This search concerns MgCN2 (R-3m). We want its change in volume per atom to come to −10.7 %, within 0.5 %, by choosing the pressure. Each setting is calculated with LDA in CP2K 2026.2. The calculations can be done only at 4, 8, 12 and 16 GPa.

At 4 GPa, the first run gives −3.7 %.

The first run used the setting at one end of the range, and its result was too high. Only settings on one side of it are left. The next run uses 12 GPa. It gives −9.4 %.

The last step went the right way but not far enough. So we go further, to 16 GPa. It gives −11.7 %.

The settings 12 GPa and 16 GPa are neighbours. The target of −10.7 % lies between their results. Neither result is within the tolerance. The closer one is 16 GPa, with −11.7 %. A straight line between the two results reaches −10.7 % at about 14.3 GPa.